At what strain along [001] under uniaxial stress does the minimum direct gap of Si2GeN4 (Pm) come to 4.295 eV (within 0.007 eV)? To find out, we ran GFN1-xTB calculations in tblite 0.8.0. Runs can only be done at the following settings: -3, -2, -1 and 0 %.

Starting at 0 %, we get 4.174 eV. With the first run at one end of the range and its value too low, the remaining choices all lie on one side. Running -2 % gives 4.295 eV. This is close enough to the target of 4.295 eV, which ends the search after two runs.